**A screen of crystals that contain gallium by elastic constant C11**

To find a crystal with an elastic constant C11 of 99.6 GPa, within 10.0 GPa, candidates from a set of 10 crystals that contain gallium are calculated one by one. The calculations use AM05 in VASP 6.6.1. Previous calculations provide the volume per atom of each candidate. They are summarised in the table below.

| candidate | volume per atom (Å³) |
|---|---|
| GaSb (zinc blende) | 28.7 |
| AlGa2As3 (I-4m2) | 22.9 |
| GaP (wurtzite) | 20.1 |
| ScGa3 (Cu3Au type) | 16.6 |
| GaIr3 (Cu3Au type) | 14.0 |
| GaN (wurtzite) | 11.3 |
| AlGa2Sb3 (I-4m2) | 29.0 |
| ScGaCu2O4 (P-3m1) | 11.8 |
| GaInCu2O4 (P-3m1) | 12.3 |
| GaAs (zinc blende) | 22.8 |

Among crystals that contain gallium, earlier results suggest that the elastic constant C11 mostly falls as the volume per atom rises. The search uses this to choose the next candidate.

The first candidate is ScGa3, and its elastic constant C11 comes out as 149.9 GPa. The last result is too high, so a crystal with a larger volume per atom is next: GaP, whose volume per atom is 20.1 Å³. It gives 160.7 GPa. The result for GaP moved away from the target, against the rule of thumb. So the volume per atom is not all that counts, and the search continues. To bring the result down, the search picks a crystal with a larger volume per atom: GaAs (22.8 Å³). It gives 107.9 GPa. With this result the search is complete. It took three runs in total.